At what share of In replaced by Al does InP (zinc blende) attain a mean nearest-neighbour distance of 2.399 Å, to within 0.004 Å? Calculations with CHGNet 0.3.0 in the chgnet package are used to answer this. Within this study, a crystal can be evaluated at 0, 25, 50, 75 and 100 % only.

At 75 %, the initial calculation yields 2.407 Å. As the result exceeds the target and its dependence on the setting is not yet known, a second point is taken at 100 %, which gives 2.387 Å. Although 2.399 Å lies between the results for 75 % and 100 %, which are adjacent among the available settings, neither result falls within the tolerance. Of the two, 75 % comes closest, with 2.407 Å. Interpolating linearly gives an estimate of about 85 %.